### Selecting from crystals of space group C2/m by band gap

Using the unnamed code with LDA, candidates from 14 crystals of space group C2/m are calculated one by one until one has a band gap of 2.1 eV within 0.2 eV. For guidance, the known mean atomic mass of each candidate appears in the following table.

```
candidate  mean atomic mass (u)
Ni3Se4                     70.3
I                         126.9
AlCl3                      33.3
NbCl5                      45.0
TiO2                       26.6
Nb2O5                      38.0
Ta2O5                      63.1
Al2O3                      20.4
PbS                       119.6
V2O5                       26.0
La3SbO3                    83.8
Si3Sn                      50.7
Ca3V2O8                    26.9
Ba3Zn2As4                  93.6
```

Guiding the choice is a trend from earlier results for crystals of space group C2/m: those with a higher mean atomic mass mostly have a smaller band gap.

1. First up: Ni3Se4, with a band gap of 0.0 eV.
2. With the value too low, Ca3V2O8 is tried next for its lower mean atomic mass of 26.9 u. Result: 3.5 eV.
3. From the last two results, a straight line points to a mean atomic mass near 44.3 u. Running NbCl5, at 45.0 u, gives 2.1 eV.

Target reached: NbCl5 gives 2.1 eV, close enough to 2.1 eV, after three runs in all.